At which share of Ba replaced by Sr does the mean nearest-neighbour distance of BaO2 (I4/mmm) come to 1.8494 Å, within 0.0010 Å? This is found out here by a series of calculations with r2SCAN+D3(BJ), carried out in the unnamed plane-wave code. The choice of settings is limited, since a run can be set up only at 0, 25, 50, 75 and 100 %.

A value of 1.8696 Å is found in the first run, which is made at 25 %. So far the value is too high. One run is not enough to show which way to go, so the calculation is repeated at 50 %, giving 1.8642 Å. Moving in the same direction as before, the next run is made at 75 %. This is done because the last step went the right way but not far enough. It gives 1.8540 Å. Since the last step was in the right direction but too short, the next run is made at 100 %, further along. It gives 1.8493 Å. This is within the tolerance, so the search is complete.